The question is at which pressure the band gap of SiO2 (Fd-3m) reaches 5.827 eV, within 0.005 eV. We answer it with MS2 calculations in VASP. The structures weren't relaxed again. They had been relaxed with PBE before. The set of possible runs is limited to 0, 1.5, 3 and 4.5 GPa.

At 0 GPa, the first calculation comes out at 5.762 eV. So the opening run was at the edge of the range, and it gave too low a value. There is no room to go further out, which means every remaining candidate is on one side. We take 3 GPa next and get 5.828 eV.

So the result falls within the tolerance, and the search is finished after two runs. If we interpolate between the runs, exactly 5.827 eV would come at about 2.95 GPa.